### Screening films with (11-20) faces by electron affinity

The task is to find, among 11 films with (11-20) faces, a crystal whose electron affinity is 3.2 eV within 0.1 eV. The calculations use LAK in VASP. They are done one candidate at a time. Before these calculations, all structures had been relaxed with PBE.

For each candidate, earlier calculations provide the band gap. These values are collected below.

```
candidate	crystal structure	film	band gap (eV)
Si(11-20)	R-3	7.1 Å, H-capped	1.893
Al2AsP(11-20)	P3m1	7.9 Å	2.380
AlInP2(11-20)	R3m	4.1 Å	2.555
CsRbICl(11-20)	R3m	7.7 Å	3.807
Al2GaSb3(11-20)	P3m1	8.8 Å	1.081
CdHgTeS(11-20)	–	8 Å, Te at the surface	1.049
Al5B5As8P2(11-20)	–	9 Å, P at the surface	0.817
B2PN(11-20)	R3m	7.3 Å	0.722
AlN(11-20)	wurtzite	11.0 Å	3.506
Al5B5Sb2As8(11-20)	–	9 Å, Sb at the surface	0.768
NaBiTeSe(11-20)	R3m	6.5 Å	0.825
```

The trend holds within films with (11-20) faces. Earlier results link a larger band gap to a smaller electron affinity in most cases. So the band gap guides the choice.

Starting with Al2GaSb3(11-20), we obtain 3.9 eV. Too high. The next choice is Si(11-20), whose band gap is larger, at 1.893 eV. Its result is 3.2 eV. This is the crystal we wanted. No further candidates are needed.